The question is which of 13 crystals of two elements has a maximum zone-centre phonon frequency without LO shift of 536 cm⁻¹, within 10 cm⁻¹. We calculate the maximum zone-centre phonon frequency without LO shift one candidate at a time with PET-MAD-S 1.6 in UPET 0.3.1. For each candidate, the mean nearest-neighbour distance from earlier calculations is listed below.

```
candidate,mean nearest-neighbour distance (Å)
Th2Ag (I4/mcm),3.11
Ge4Sn (I-4m2),2.53
ZrH (P4_2/mmc),2.05
TaRh3 (Cu3Au type),2.74
GaN (zinc blende),1.95
ZnTe (wurtzite),2.65
BeSe (zinc blende),2.24
MoC (WC type),2.19
PtRh3 (Cu3Au type),2.71
TaW6 (C2/m),2.75
IrSe2 (rutile),2.45
Ga2Pd (I4/mcm),2.61
Ca3Al (Fm-3m),3.43
```

Earlier results for crystals of two elements show that a larger mean nearest-neighbour distance mostly goes with a lower maximum zone-centre phonon frequency without LO shift. We use that to guide the choice. For the first candidate, Ca3Al, the maximum zone-centre phonon frequency without LO shift is 200 cm⁻¹. The result is below target, so a smaller mean nearest-neighbour distance is called for. Th2Ag has 3.11 Å and comes out at 167 cm⁻¹. Th2Ag moved us further from the target, contrary to the rule of thumb. So mean nearest-neighbour distance alone does not decide it, and we continue. We fell short, so the next pick has a smaller mean nearest-neighbour distance. That is ZnTe, with 2.65 Å, giving 180 cm⁻¹. We fell short, so the next pick has a smaller mean nearest-neighbour distance. That is BeSe, with 2.24 Å, giving 504 cm⁻¹. Linear estimate from the last two results: a mean nearest-neighbour distance of about 2.20 Å. Among the candidates left, MoC is closest (2.19 Å) and gives 542 cm⁻¹. This is the crystal we were looking for, so the search stops after five runs.